Which of 10 crystals that contain tungsten has a density of states near the Fermi level of 0.55 states/eV per atom, to within 0.02 states/eV per atom? To find out, the density of states near the Fermi level is calculated for one candidate at a time with PBE in CP2K. Earlier calculations already give the mean nearest-neighbour distance of each candidate, as the table below shows.

```
candidate     structure  mean nearest-neighbour distance (Å)
NbW4C5            P-6m2                                 2.20
TiWC               P3m1                                 2.12
RbWP2F           P4/mmm                                 2.52
W3Mo              Fm-3m                                 2.75
Al2W       antifluorite                                 2.64
TaWMo2C4          P-6m2                                 2.10
TiRh2W           P4/mmm                                 2.74
Al5NiW2          P4/mmm                                 2.66
Nb2VW3             Cmmm                                 2.70
TaWMo2P4          P-6m2                                 2.38
```

Previous results for crystals that contain tungsten suggest a useful rule: where the mean nearest-neighbour distance is larger, the density of states near the Fermi level is mostly higher too. The search makes use of this.

1. We start with Al2W, which gives 1.13 states/eV per atom.
2. That is too high, so the next candidate should have a smaller mean nearest-neighbour distance: TiWC, with 2.12 Å. It gives 0.32 states/eV per atom.
3. From the last two results, the linear estimate is a mean nearest-neighbour distance of about 2.27 Å. NbW4C5 comes nearest among those not yet tried, with 2.20 Å, and gives 0.26 states/eV per atom.
4. The result for NbW4C5 moved away from the target, against the rule of thumb, so the mean nearest-neighbour distance is not all that counts. The search goes on. To bring the value up, the next choice has a larger mean nearest-neighbour distance: RbWP2F, at 2.52 Å, giving 0.54 states/eV per atom.

That settles it: this is the crystal that meets the target of 0.55 states/eV per atom.